Finding a crystal with a target formation energy among crystals that contain lanthanum

We have 16 crystals that contain lanthanum and want one with a formation energy of -1.2904 eV/atom, give or take 0.1000 eV/atom. Each candidate gets its own PBEsol calculation in the unnamed plane-wave code.

Earlier calculations already give the mean nearest-neighbour distance of each candidate, listed below.

```
candidate            mean nearest-neighbour distance (Å)
La6InAg (P-6m2)                                    3.301
LaAgO2 (P6_3/mmc)                                  2.116
KLaTaBiO6 (P4mm)                                   2.164
Sr2LaNbO6 (Fm-3m)                                  2.219
LaZrNO2 (Pmma)                                     2.143
LaLuY2O6 (Pm)                                      2.247
LaMnSi2 (Cmcm)                                     2.538
CaLa2MnO6 (R-3)                                    2.026
La2Mn3Ir3Ge4 (P2/m)                                2.590
La2Al2I (P6_3/mmc)                                 2.965
La2CoCuO6 (R-3)                                    1.999
La2ZnSi (Amm2)                                     2.823
LaScAlGaO6 (R3)                                    1.981
LaFeAsO (P4/nmm)                                   2.324
LaCdPd (P-62m)                                     2.918
LaYGe2O7 (C2)                                      1.854
```

The search draws on a trend in earlier results for crystals that contain lanthanum. Those with a larger mean nearest-neighbour distance mostly show a higher formation energy.

The first candidate is LaScAlGaO6, and its formation energy comes out at -3.0079 eV/atom.

To raise the value, we try La2Mn3Ir3Ge4, with a mean nearest-neighbour distance of 2.590 Å, which is larger. It returns -0.4952 eV/atom.

On a straight line, the target sits at a mean nearest-neighbour distance around 2.397 Å. We pick LaFeAsO, whose mean nearest-neighbour distance of 2.324 Å comes closest, and obtain -1.8559 eV/atom.

A straight line through the last two results puts the target at a mean nearest-neighbour distance of about 2.435 Å. Of the remaining candidates, LaMnSi2 comes nearest with 2.538 Å, and it gives -0.6477 eV/atom.

Here the trail runs out. To reach -1.2904 eV/atom, the crystal should have a mean nearest-neighbour distance between 2.324 Å and 2.538 Å, judging by the results so far and the rule that steers the search. None of the remaining candidates lies in that range. The nearest result comes from LaFeAsO, which reaches -1.8559 eV/atom.